The minimum direct gap of Bi2S3 (single layer) should reach 1.995 eV, within 0.008 eV. The biaxial strain in its plane needed for this is found by r2SCAN calculations in the unnamed code. Runs can be made at -2, -1, 0, +1 and +2 % and at no other settings.

The first run, at -1 %, gives 1.979 eV. The result falls short of the target, but one run cannot show the direction. A second run, at 0 %, yields 1.917 eV. The result moved away from the target, so the next run is at -2 %, on the other side, giving 2.017 eV. With the target of 1.995 eV falling between the results for the neighbouring settings -2 % and -1 %, and neither within tolerance, the search ends without a match. The best available setting is -1 %, giving 1.979 eV. The target would be reached at about -1.4 % on a straight line between the two.